**Screening crystals of space group R32 for a wanted value of the formation energy**

The formation energy is to be calculated with PBEsol in Quantum ESPRESSO 7.5, one crystal at a time, until one of 14 crystals of space group R32 is found with a value of -2.85 eV/atom, within 0.10 eV/atom. Earlier calculations give the mean nearest-neighbour distance for every candidate, as the following table shows.

```
candidate   mean nearest-neighbour distance (Å)
SrAl2SnO6                                 1.962
Y2TiSnO6                                  2.028
TaW2N3                                    2.190
Nb3Al2Mo3                                 2.582
BaTiAl2O6                                 1.923
Ta2CuAgO6                                 2.022
Al3InO6                                   1.896
SrZrFe2O6                                 1.985
HfTi2N3                                   2.129
SrAl2B2O7                                 1.550
NaLiTa2Se6                                2.555
ZnCdC2O6                                  1.470
TaNb2N3                                   2.211
Co5Mo3                                    2.342
```

In earlier results for crystals of space group R32, those with a larger mean nearest-neighbour distance mostly also had a higher formation energy. This trend is used to decide which candidate to try next. We start with SrAl2SnO6. Its formation energy comes out as -2.54 eV/atom. The result lies above the target, which points to a smaller mean nearest-neighbour distance. The next candidate is Al3InO6, with 1.896 Å, and it gives -2.69 eV/atom. The value is too high, so the search turns to a smaller mean nearest-neighbour distance: SrAl2B2O7, at 1.550 Å, gives -2.89 eV/atom. This crystal is the one that was looked for, so the search ends here.